Here is the search for a minimum direct gap of 0.901 eV, within 0.080 eV, among 12 crystals of four elements. The minimum direct gap was calculated for one candidate at a time, with r2SCAN+rVV10 in VASP. Bear in mind that the structures were relaxed with a different method, rev-vdW-DF2, before these runs. The mean atomic mass of every candidate is already known and is listed below.

```
candidate,structure,mean atomic mass (u)
BaGeI2F2,R-3m,83.63
W3MoTe4Se4,Pm,122.81
HgWTeO6,P-42_1m,67.56
ScGe2SbSe5,P3m1,78.54
SrSnI2Br2,R3m,103.32
SnPb4TeSe4,R3m,139.10
Sc2Ge2Se2S3,P3m1,54.37
GeBi2Sb2S7,P-3m1,79.88
YAlBN3,Cmcm,28.12
SnPb2Te2Se,P3m1,144.55
SnPb4Se4S,I4mm,129.55
WMo3Te6Se2,Cm,116.27
```

For crystals of four elements, previous results suggest that where the mean atomic mass is higher, the minimum direct gap is mostly smaller. I let that guide the search. For GeBi2Sb2S7, the first candidate, the minimum direct gap came out as 0.595 eV. Since the result is below the target, I picked ScGe2SbSe5, whose mean atomic mass is lower, at 78.54 u. It came out at 0.749 eV. Too low, so I moved to a crystal with a lower mean atomic mass, namely HgWTeO6 (67.56 u), which gave 2.866 eV. I've come to the end of the search without finding a match. Going by the results so far and the rule we've been searching by, the crystal we want should have a mean atomic mass between 67.56 u and 78.54 u, but none of the candidates I haven't yet tried falls in that range. Over three runs in all, the nearest I got was ScGe2SbSe5, at 0.749 eV.